Finding a crystal with a given minimum direct gap among crystals that contain arsenic

Here the task was to find, among 11 crystals that contain arsenic, a crystal with a minimum direct gap of 1.6 eV (tolerance 0.1 eV). We worked through them one by one with PBE+D4 calculations in CP2K. This was the mean atomic mass we already knew for each candidate:

\begin{tabular}{lr}
\hline
candidate & mean atomic mass (u) \\
\hline
Ga2AsP (P3m1) & 61.3 \\
KLaAl2As2 (Pm) & 63.6 \\
Al3AsP2 (Imm2) & 36.3 \\
Ga7InAs7P (Cm) & 72.4 \\
Al2GaAs3 (P3m1) & 58.1 \\
Ga4As3P (P3m1) & 66.8 \\
Al2AsP (R3m) & 40.0 \\
AlGa7As7P (Cm) & 66.9 \\
Al2In2SbAs2P (Pmm2) & 73.3 \\
As2Te2Se (R-3m) & 96.8 \\
NaLi2As (Heusler) & 27.9 \\
\hline
\end{tabular}

The choice was guided by earlier results for crystals that contain arsenic, where those with a higher mean atomic mass mostly had a smaller minimum direct gap.

The first candidate was KLaAl2As2, and its minimum direct gap came out as 0.2 eV.

The value was too low. Next came NaLi2As, a crystal with a lower mean atomic mass (27.9 u), and it gave 1.6 eV.

So this crystal was the one, and the search ended.